The question is which pressure brings the band gap of NaCNO (R3m) to 5.09 eV, within 0.01 eV. Calculations with r2SCAN in VASP answer it. Runs are possible only at 0, 2.5, 5, 7.5 and 10 GPa.

Starting at 0 GPa yields 5.00 eV. The first setting lay at the edge of the range. The resulting value was too low. The search could only continue in one direction. It continued with 2.5 GPa. The value there is 5.09 eV. This matches the target within the tolerance. The search ends here.